## Selection by density among crystals of space group I4mm that contain antimony

Which of 10 crystals of space group I4mm that contain antimony has a density of 6.7 g/cm³, within 0.1 g/cm³? To answer this, the density is computed for each candidate in turn, with PBE in the unnamed plane-wave code. The candidates and their known mean atomic mass are listed below.

```
candidate     mean atomic mass (u)
Ga4BiSb3                    106.64
GaIn2SbAs2                   95.16
La4BiSb                     147.73
In2BSbP2                     70.69
Ca4BiSbO                     72.44
ScGaInSb3                    99.13
AlIn2SbP2                    73.39
GaIn2SbP2                    80.51
SrPtSb3                     129.60
Sr4Sn2BiSbP4                 86.88
```

For crystals of space group I4mm that contain antimony, a higher mean atomic mass has in earlier results usually been accompanied by a higher density. The next candidate was selected accordingly.

Starting with GaIn2SbP2, the calculated value is 5.8 g/cm³. This result is too low, so a crystal with a higher mean atomic mass is taken next: ScGaInSb3, with 99.13 u. It gives 6.0 g/cm³. To raise the result, a candidate with a higher mean atomic mass is selected: Ga4BiSb3 (106.64 u), giving 6.7 g/cm³. Its value lies within the tolerance, and it is thus the crystal sought.